Sought: the pressure that brings the band gap of Li2S (antifluorite) to 3.107 eV, within 0.020 eV. Each run uses PBEsol in Quantum ESPRESSO 7.5. The choice is limited to 0, 5, 10, 15 and 20 GPa, since calculations are possible at these settings and at no others.

Starting at 0 GPa, the result is 3.207 eV.

The first run used the setting at one end of the range, and its result was too high. Only settings on one side remain, so the next run used 10 GPa, which gave 3.026 eV.

The last two runs, joined by a straight line, point to about 5.5 GPa. At 5 GPa, the nearest available setting, the result is 3.116 eV.

Since the result is within the tolerance, the search ends.